### Selection by formation energy within a set of crystals of space group I-4m2

To determine which of 13 crystals of space group I-4m2 has a formation energy of −2.4287 eV/atom (tolerance 0.1000 eV/atom), successive r2SCAN calculations were performed in VASP 6.6.1, one candidate at a time. The mean nearest-neighbour distance of each candidate, as obtained in earlier calculations, appears in the table below.

| candidate | mean nearest-neighbour distance (Å) |
|---|---|
| YScIn2N4 | 2.2792 |
| HfTiO4 | 1.9832 |
| Al3Sb2As | 2.5844 |
| Zn3Se2S | 2.3996 |
| KScAg4O4 | 2.0940 |
| GeBi2S4 | 2.7447 |
| TiMoC | 2.0401 |
| NbInO4 | 2.0065 |
| ScGaIn2N4 | 2.1789 |
| MgAl2Ga | 2.8965 |
| GeBi2Se4 | 2.8544 |
| AlIn2AsP2 | 2.4904 |
| YNbSiGeO8 | 1.7635 |

In previous work on crystals of space group I-4m2, crystals with a larger mean nearest-neighbour distance were found for the most part to have a higher formation energy. This observation informed the order in which candidates were examined.

The initial candidate was TiMoC, whose formation energy came out at −0.4694 eV/atom.

Since the value was too high, HfTiO4 was calculated next, its mean nearest-neighbour distance of 1.9832 Å being smaller. The result was −3.5964 eV/atom.

The result lies below the target. The next candidate, NbInO4, has a larger mean nearest-neighbour distance (2.0065 Å) and gave −2.4678 eV/atom.

This crystal thus satisfies the target of −2.4287 eV/atom and concludes the search.